Which of 9 crystals of space group P4/mmm that contain oxygen has a Young's modulus of 87 GPa, within 8 GPa? The Young's modulus is calculated with MACE-MPA-0 in MACE 0.3.16, one candidate at a time. Earlier calculations provide the formation energy of all candidates. They are listed here.

| candidate | formation energy (eV/atom) |
|---|---|
| Zn3CdO4 | −1.30 |
| NaCuO | −0.96 |
| SrTi2GeO6 | −2.69 |
| Ca2LiInO4 | −2.12 |
| Rb2TaNbO6 | −2.61 |
| Ba2CaSn3O9 | −2.30 |
| TiSnPb2O6 | −1.97 |
| YScAl2O6 | −3.17 |
| SrNb2SnO6 | −2.46 |

Earlier results for crystals of space group P4/mmm that contain oxygen show that those with a higher formation energy mostly have a lower Young's modulus. This trend guided the choice of candidates.

First, YScAl2O6 is calculated: 292 GPa.

Too high, so the search moves to a higher formation energy. Zn3CdO4, with −1.30 eV/atom, gives 141 GPa.

Since the value is above the target, NaCuO is chosen for its higher formation energy of −0.96 eV/atom. Its result is 86 GPa.

This is the crystal that was looked for, and the search ends.